We have 11 crystals of space group P4/nmm. We want one with a maximum zone-centre phonon frequency without LO shift of 556.1 cm⁻¹, give or take 20.0 cm⁻¹. Each candidate is calculated separately with PBE in the unnamed plane-wave code. The table below lists the mean nearest-neighbour distance for each candidate. These values come from earlier calculations.

| candidate | mean nearest-neighbour distance (Å) |
|---|---|
| BaCdPF | 2.694 |
| MoSiAs | 2.570 |
| BaCdBiF | 2.878 |
| ZrSnTe | 3.020 |
| ZrGeTe | 2.880 |
| HfTiN2 | 2.119 |
| BaClF | 2.864 |
| ZrSiTe | 2.792 |
| ZrIrP2 | 2.571 |
| ScClO | 2.361 |
| LaHS | 2.653 |

Earlier results give us a hint for crystals of space group P4/nmm. Those with a larger mean nearest-neighbour distance mostly have a lower maximum zone-centre phonon frequency without LO shift. We let this guide the choice. Take BaCdPF first. It gives 280.4 cm⁻¹. The result is too low, so the next mean nearest-neighbour distance should be smaller. ScClO has 2.361 Å. It gives 600.9 cm⁻¹. That is too high. So we want a crystal whose mean nearest-neighbour distance is larger. We take MoSiAs, with a mean nearest-neighbour distance of 2.570 Å. It gives 438.0 cm⁻¹. Start with the rule that guided the search. Combined with our results, it says the mean nearest-neighbour distance should lie between 2.361 Å and 2.570 Å. Then compare that with the candidates still untried. There is no overlap. The nearest we came was 600.9 cm⁻¹, for ScClO. So we stop here without finding the crystal we wanted.